Question: which of 9 films with (001) faces has a band gap of 1.72 eV, within 0.10 eV? The band gap is calculated with r2SCAN in the unnamed code, one candidate at a time.

Table: mean nearest-neighbour distance for each candidate, from earlier calculations.

```
candidate,crystal structure,film,mean nearest-neighbour distance (Å)
CoNiSiGe(001),P2_1/m,11.7 Å,2.2658
TiSiGe(001),P2/c,9.0 Å,2.5228
MoPbO4(001),I4_1/a,6.0 Å,1.8857
CO2(001),P4_12_12,9.9 Å,1.3304
ZrTiO4(001),P2/c,5.1 Å,1.8942
RuP4(001),P-1,11.6 Å,2.2159
Mg2ZnSi2(001),P2/c,13.3 Å,2.5643
NbW2Mo(001),–,"9 Å, Nb at the surface",2.6787
RuS2(001),Pa-3,5.6 Å,2.2048
```

Guide: among films with (001) faces, earlier results link a larger mean nearest-neighbour distance with a smaller band gap in most cases.

First candidate: CoNiSiGe(001), with 0.00 eV. The value falls short of the target, so the choice moves to a smaller mean nearest-neighbour distance. ZrTiO4(001) (1.8942 Å) gives 3.48 eV. By a straight line through the last two points, the target lies near a mean nearest-neighbour distance of 2.0821 Å. RuS2(001), with 2.2048 Å, comes closest and gives 1.12 eV. All three runs are done, and none gives the wanted crystal. By the search rule and the results, its mean nearest-neighbour distance should be between 1.8942 Å and 2.2048 Å, but no untried candidate falls there. The closest result was 1.12 eV, for RuS2(001).